The following runs, performed with optB88-vdW in VASP, seek the pressure that brings the density of states near the Fermi level of ReMoTe4 (P-6m2) to 0.611 states/eV per atom, with a tolerance of 0.004 states/eV per atom. The structural parameters on which these values rest were obtained in an earlier relaxation with rev-vdW-DF2. Calculations are available only at the following settings: 0, 2, 4, 6 and 8 GPa.

The first run, at 0 GPa, gives 0.668 states/eV per atom. At the extreme setting used first, the value was too high. This leaves only the settings on one side to be tried. The run at 2 GPa gives 0.661 states/eV per atom. The change went the right way but fell short of the target. The setting is therefore moved further, to 4 GPa, where the result is 0.640 states/eV per atom. A linear estimate based on the last two results places the target near 6.8 GPa. The closest setting that can be used is 6 GPa, and it yields 0.608 states/eV per atom. With this result inside the tolerance, the search is complete after four runs.

For reference, all runs are summarised below in chronological order.

| pressure (GPa) | DOS within 0.2 eV of the Fermi level (states/eV per atom) |
|---|---|
| 0 | 0.668 |
| 2 | 0.661 |
| 4 | 0.640 |
| 6 | 0.608 |